## Targeting a prescribed maximum atomic spin moment of CrSb2 (I4/mcm) via the thickness of a film with (101) faces

For CrSb2 (I4/mcm), the thickness of a film with (101) faces required for a maximum atomic spin moment of 3.08 μB within 0.03 μB is located by successive PBE runs in VASP 6.6.1. Calculations are available only at the following settings: 4.3, 6.5, 8.6 and 10.8 Å.

The search starts at 4.3 Å, giving 3.62 μB. With the first result, obtained at the end of the range, exceeding the target, the remaining candidates all lie on one side. 6.5 Å follows and yields 3.10 μB. As this is within tolerance of the target value, no further runs are needed.